### Which of the crystals that contain magnesium meets a set minimum direct gap

The target was a minimum direct gap of 3.02 eV, within 0.10 eV, among 10 crystals that contain magnesium. Calculations used PBEsol in SIESTA, one candidate at a time. The calculations used structures relaxed beforehand with PBE.

The table below gives the known mean atomic mass of every candidate.

| candidate | structure | mean atomic mass (u) |
|---|---|---|
| Mg5Zn2O7 | I4/mmm | 26 |
| CaMgPt3O8 | R3m | 60 |
| MgSiP2 | Pna2_1 | 29 |
| MgGeP2 | I-42d | 40 |
| MgZn4CdO6 | P3m1 | 41 |
| Mg2ZnCdO4 | Amm2 | 36 |
| MgZnCd2O4 | P3m1 | 47 |
| MgCdSn2O6 | R3 | 47 |
| Mg2HgO3 | Immm | 50 |
| Mg3ZnSi2O8 | R-3m | 23 |

Earlier results for crystals that contain magnesium showed that those with a higher mean atomic mass mostly had a smaller minimum direct gap. This trend guided the choice of candidates.

The search began with Mg3ZnSi2O8, which gave 3.45 eV. Above target, so the search moved to a higher mean atomic mass: MgSiP2 (29 u) gave 1.86 eV. From the last two points, a straight line gave about 25 u for the mean atomic mass at the target. Mg5Zn2O7, with 26 u, was nearest among those left and gave 3.13 eV. The search, aimed at 3.02 eV, stopped with no candidate left to try in the indicated range. The data collected and the rule guiding the search put the mean atomic mass of the wanted crystal between 26 u and 29 u. The closest value obtained was 3.13 eV, for Mg5Zn2O7.